Calculations with MACE-MPA-0 in MACE are made for one candidate at a time to find which of 8 crystals of four elements has a longitudinal speed of sound of 5.8 km/s to within 0.2 km/s.

Candidates and their known mean atomic masses:

| candidate | structure | mean atomic mass (u) |
|---|---|---|
| Li4ZnAg2Sn | R3m | 53.45 |
| ZnCd2Hg3Te6 | P1 | 138.13 |
| Ba3Zr2HfO9 | Cmmm | 61.13 |
| Al4B4Sb5As3 | P3m1 | 61.55 |
| Mg2ZrHfO6 | R3 | 41.43 |
| ScGaIn4N6 | C2/m | 54.83 |
| YSc2InN4 | P4/mmm | 43.71 |
| Sc2Ga2SiO8 | C2/m | 29.65 |

Earlier results for crystals of four elements show that those with a higher mean atomic mass mostly have a lower longitudinal speed of sound. This guides the choice of candidates.

1. Run 1: YSc2InN4, 7.8 km/s.
2. Since the result is above target, Ba3Zr2HfO9 is chosen for its higher mean atomic mass of 61.13 u. It gives 6.4 km/s.
3. Linear estimate from the last two points: mean atomic mass about 68.60 u. The closest remaining candidate is Al4B4Sb5As3, at 61.55 u, which yields 4.9 km/s.

Result of three runs: the target of 5.8 km/s was not reached. According to the data collected and the rule used to choose candidates, the wanted crystal should have its mean atomic mass between 61.13 u and 61.55 u. No untried candidate lies in that interval. The nearest value was 6.4 km/s, for Ba3Zr2HfO9.